## Which strain along [100] under uniaxial stress gives AlGaInN3 (Cm) the minimum direct gap we want

What strain along [100] under uniaxial stress puts the minimum direct gap of AlGaInN3 (Cm) at 1.21 eV? Within 0.01 eV is good enough. We try settings one by one with PBE in Quantum ESPRESSO. The choices are -2.4, -1.2, 0, +1.2 and +2.4 %. Those are the only settings we can run.

The first run is at +2.4 %, and it gives 1.10 eV.
The first run used the extreme setting. Its value came out too low. That leaves one direction. We try 0 % and get 1.24 eV.
Now we've bracketed it. The answer is somewhere between 0 % and +2.4 %. Next run: +1.2 %. Result: 1.17 eV.
So the search ends without a match. The target is 1.21 eV. It sits between 0 % and +1.2 %. There is no setting between those two. The best we have is 0 %, which gives 1.24 eV. A linear estimate puts the target at about +0.5 %.